The question is which of 14 crystals that contain bismuth reaches a volume per atom of 28.93 Å³, with a tolerance of 0.60 Å³. Candidates are calculated individually with MACE-MPA-0+D3(BJ) in MACE 0.3.16.

Each candidate's mean atomic mass is known beforehand and is given in the table below.

<table>
<tr><th>candidate</th><th>mean atomic mass (u)</th></tr>
<tr><td>Ga2In2Bi3As (R3m)</td><td>133.9</td></tr>
<tr><td>Sn4BiSb3O14 (R-3m)</td><td>57.9</td></tr>
<tr><td>Bi2TeO6 (Cmce)</td><td>71.3</td></tr>
<tr><td>NbBiO4 (Pnna)</td><td>61.0</td></tr>
<tr><td>TaPb2BiO6 (C2/m)</td><td>90.0</td></tr>
<tr><td>BiSbTeSe2 (R3m)</td><td>123.3</td></tr>
<tr><td>CuBiSeO (P4/nmm)</td><td>91.9</td></tr>
<tr><td>CdBiS2Cl (Pnma)</td><td>84.2</td></tr>
<tr><td>Ag2Bi2SO3 (Imm2)</td><td>89.2</td></tr>
<tr><td>BiAsN2F2 (C2/c)</td><td>58.3</td></tr>
<tr><td>Bi5SbTe4S5 (Cm)</td><td>122.5</td></tr>
<tr><td>Bi2S2O (P4/nmm)</td><td>99.6</td></tr>
<tr><td>Li2Bi2SO3 (Imm2)</td><td>64.0</td></tr>
<tr><td>Bi4Sb4Te5SeS6 (Pm)</td><td>111.6</td></tr>
</table>

For crystals that contain bismuth, earlier results link a higher mean atomic mass with a larger volume per atom in most cases. Candidates are picked on that basis.

1. For the first candidate, TaPb2BiO6, the volume per atom comes out as 15.18 Å³.
2. To bring the value up, Ga2In2Bi3As is calculated next, with a higher mean atomic mass of 133.9 u. It yields 32.30 Å³.
3. Fitting a straight line to the last two points gives a target mean atomic mass near 125.3 u. BiSbTeSe2, with 123.3 u, is the nearest candidate left and gives 29.08 Å³.

This crystal is the one that was looked for, and the search ends here.